# Finding the pressure that gives NbVC2 (P-6m2) a set density

Target: a density of 6.76 g/cm³ for NbVC2 (P-6m2), within 0.02 g/cm³. Calculations with PBE in GPAW search over pressure. Available settings for runs: 0, 5, 10 and 15 GPa, and none in between.

The first run, at 0 GPa, gives 6.63 g/cm³. So far the result is too low, and pressure raises the density. The search therefore moves to 5 GPa: 6.75 g/cm³. The result lies within tolerance, and the search is complete after two runs.